**Finding a crystal with a given maximum zone-centre phonon frequency without LO shift among crystals that contain chlorine**

Which of 10 crystals that contain chlorine has a maximum zone-centre phonon frequency without LO shift of 295.72 cm⁻¹, within 7.00 cm⁻¹? The maximum zone-centre phonon frequency without LO shift is calculated for one candidate at a time, with MACE-MPA-0 in MACE. Each candidate has a known volume per atom from earlier calculations. See the table.

```
candidate,structure,volume per atom (Å³)
In2ICl,P4/mmm,39.62
CaClF,P4/nmm,17.41
InCdS2Cl,P2/m,25.13
NaAgBrCl,R3m,24.77
InTl2CuCl6,P-3m1,29.02
Rb2PdCl4,P4/mmm,35.36
NaSr2AsCl2,P-6m2,30.39
CsAgGe2Cl6,P4/mmm,28.42
Ti2Pb2P3Cl3,P-6m2,21.59
ZnSnCl6,R-3,25.20
```

Among crystals that contain chlorine, earlier results link volume per atom and maximum zone-centre phonon frequency without LO shift. A larger volume per atom mostly means a lower maximum zone-centre phonon frequency without LO shift. We pick candidates on that basis.

The calculation for NaAgBrCl comes first. It gives a maximum zone-centre phonon frequency without LO shift of 153.68 cm⁻¹.

The value is too low. A smaller volume per atom should help, so we try CaClF (17.41 Å³). It gives 329.44 cm⁻¹.

The value is too high. A larger volume per atom should help, so we try Ti2Pb2P3Cl3 (21.59 Å³). It gives 323.85 cm⁻¹.

Result: no crystal found. The runs so far and the search rule place the volume per atom between 21.59 Å³ and 24.77 Å³. No untried candidate lies in that range. The closest value came from Ti2Pb2P3Cl3, with 323.85 cm⁻¹.